I want to find, among 13 crystals of space group I4_1/a, one with a minimum direct gap of 1.4 eV within 0.1 eV. Each candidate is calculated separately with PW91 in SIESTA.

The table below shows the mean nearest-neighbour distance for every candidate, taken from earlier calculations.

```
candidate  mean nearest-neighbour distance (Å)
LuVO4                                   1.8385
Au2PbO4                                 2.1346
ZrHfO4                                  2.0747
BaAu2O4                                 2.1470
KClO4                                   1.7138
KBrO4                                   1.8598
ZrTiO4                                  1.9098
ZrSiO4                                  1.7539
SrAu2O4                                 2.1267
VInO4                                   1.8313
HfSnO4                                  2.0504
YVO4                                    1.8447
HfSiO4                                  1.7513
```

Earlier results for crystals of space group I4_1/a show that those with a larger mean nearest-neighbour distance mostly have a smaller minimum direct gap. I use this to choose the next candidate.

1. First I calculate VInO4: 1.6 eV.
2. The result is above the target. Next I try KBrO4, whose mean nearest-neighbour distance is larger (1.8598 Å), and obtain 2.7 eV.
3. Contrary to the rule of thumb, KBrO4 brings me further from the target. I note that the mean nearest-neighbour distance is not all that counts and carry on. To bring the value down I need a larger mean nearest-neighbour distance, so I calculate HfSnO4 (2.0504 Å) and find 2.7 eV.
4. To bring the value down I need a larger mean nearest-neighbour distance, so I calculate BaAu2O4 (2.1470 Å) and find 1.4 eV.

The result is within the tolerance, so this is the crystal I wanted.